# Solving for thickness of a film with (010) faces: the minimum direct gap of AlBN2 (Pmc2_1)

For AlBN2 (Pmc2_1), we search for the thickness of a film with (010) faces at which the minimum direct gap equals 2.600 eV within 0.001 eV. All runs use r2SCAN in VASP. Only 5, 10.1, 15.1 and 20.1 Å are available as settings for the runs.

The search begins at 10.1 Å, which gives 2.614 eV.

The result lies above the target. To find the direction, we run at 20.1 Å, which yields 2.598 eV.

The target lies between the results at 10.1 Å and 20.1 Å, so we run at 15.1 Å, between them. It gives 2.600 eV.

The search ends at 15.1 Å, where the value of 2.600 eV meets the target, after three runs.